The mean nearest-neighbour distance of Li2PdH4 (I4/mmm) should come to 1.804 Å, within 0.001 Å. The biaxial strain in the (001) plane that achieves this is sought with PBEsol in GPAW. The available settings are -3, -1.5, 0, +1.5 and +3 %, and nothing in between can be run.

At 0 %, the first result is 1.798 Å.

The value so far is too low. Since stretching a crystal usually moves its atoms apart, the next setting is +3 %. It gives 1.811 Å.

Drawing a straight line through the last two results puts the target at about +1.4 %. The run at +1.5 %, the nearest setting, gives 1.804 Å.

This lies within the tolerance. Done in three runs.